**Biaxial strain in the (001) plane and the minimum direct gap of Na3ClO (Pm-3m)**

The task is to find the biaxial strain in the (001) plane at which the minimum direct gap of Na3ClO (Pm-3m) reaches 2.37 eV, within 0.01 eV. PBE calculations in Elk 10.4.9 provide the answer. A prior LDA relaxation fixes the structures used here. The available runs cover -2, -1, 0, +1 and +2 % and no settings in between.

We start at -1 % and obtain 2.41 eV.

That lies above the target. One run cannot show which way to move, so the next run goes to -2 % and gives 2.45 eV.

A straight line through the last two runs reaches the target at about 0.0 %. The nearest available setting is 0 %, which gives 2.37 eV.

The result lies within the tolerance, which ends the search after three runs.